The uniaxial strain along x that gives ZnSiP2 (chalcopyrite) a chosen pressure

The target is a pressure of 3.2 GPa for ZnSiP2 (chalcopyrite), with a tolerance of 0.1 GPa. The setting varied is the uniaxial strain along x. Each run uses LDA in the unnamed plane-wave code. Calculations could be carried out at -3, -2.25, -1.5 and -0.75 % and at no other settings.

We begin at -2.25 %. The result is 2.3 GPa. The result so far is too low. It is known that stretching a crystal lowers the pressure in it. The next run therefore uses -3 %. It gives 3.2 GPa. The result is within the tolerance. No further runs are needed.